The question was which shear strain between [100] and [001] gave TiCu (P4/nmm) a mean nearest-neighbour distance of 2.552 Å, within 0.002 Å. It was answered with calculations using PET-OMAD-S in UPET 0.3.1. Calculations could be carried out only at 0, +1.5, +3 and +4.5 %.

A first calculation was made at +4.5 %. The result was 2.523 Å.

A value that was too low came from the first run, which had used the setting at the end of the range. The search therefore continued with +1.5 % on the only side left, and this run gave 2.551 Å. The target was reached at +1.5 %, with 2.551 Å, after two runs.